Which of 11 crystals of three elements has an effective hole mass of 0.52 mₑ within 0.07 mₑ? Candidates are calculated one at a time with PBEsol in the unnamed code.

Candidate band gaps from earlier calculations are tabulated below.

| candidate | structure | band gap (eV) |
|---|---|---|
| Sr2SiO4 | I4/mmm | 4.2 |
| CrAg2O4 | Cmcm | 0.9 |
| Ga7As5P2 | R3m | 0.7 |
| GeSn3O8 | C2/m | 0.9 |
| Mg3AsP | Cmme | 0.4 |
| Zr3GeO8 | Cmmm | 2.3 |
| Y3NbO7 | Pnma | 3.1 |
| LaLuSe3 | Pnma | 1.7 |
| Lu3NbO7 | Pnma | 2.8 |
| Zn3HgSe4 | Cm | 0.5 |
| MgZn7O8 | P3m1 | 0.9 |

Within crystals of three elements, earlier results link a larger band gap to a larger effective hole mass in most cases. The selection relies on this.

The search starts with Sr2SiO4, which gives 1.14 mₑ. To bring the value down, a crystal with a smaller band gap is taken: Lu3NbO7, at 2.8 eV. Its result is 1.80 mₑ. Against the rule of thumb, Lu3NbO7 moved the result away from the target. The band gap does not determine the outcome alone. The search goes on. Since the value exceeds the target, CrAg2O4 is chosen next for its smaller band gap of 0.9 eV. Result: 1.12 mₑ. The last value is too high. Moving to a smaller band gap, the next candidate is Mg3AsP, with 0.4 eV. It gives 0.47 mₑ. This is the crystal sought, and the search ends.